# The strain along [001] under uniaxial stress that gives YSc2Ga2N5 (Imm2) a chosen density

The search varies the strain along [001] under uniaxial stress until the density of YSc2Ga2N5 (Imm2) matches 5.63 g/cm³ within 0.01 g/cm³, using r2SCAN in the unnamed plane-wave code. Runs are possible at -1.6, -0.8, 0, +0.8 and +1.6 % only.

The search begins at −1.6 %, which yields 5.70 g/cm³. The current value is too high. It is known that stretching a crystal usually lowers its density. This points the search to 0 %, and the run there gives 5.65 g/cm³. By a linear estimate from the last two runs, the target lies at about +0.64 %. At the nearest setting, +0.8 %, the result is 5.63 g/cm³. This meets the target of 5.63 g/cm³ within the tolerance, so no further run follows.